**Adjusting the biaxial strain in the (001) plane to reach a set isotopically pure lattice thermal conductivity at 300 K in Si (diamond)**

At which biaxial strain in the (001) plane does the isotopically pure lattice thermal conductivity at 300 K of Si (diamond) come to 136.34 W/(m K), within 0.20 W/(m K)? This was determined from PBEsol calculations performed in VASP. Runs are available at -2.25, -1.5, -0.75 and 0 % and at no other settings.

The first run was performed at 0 % and gave 137.57 W/(m K). An extreme setting was used for the first run, and its value exceeded the target. The remaining candidates therefore all lay to one side of it. Moving to −1.5 % gave 136.27 W/(m K). This meets the target: at −1.5 %, the value is 136.27 W/(m K), reached after two runs.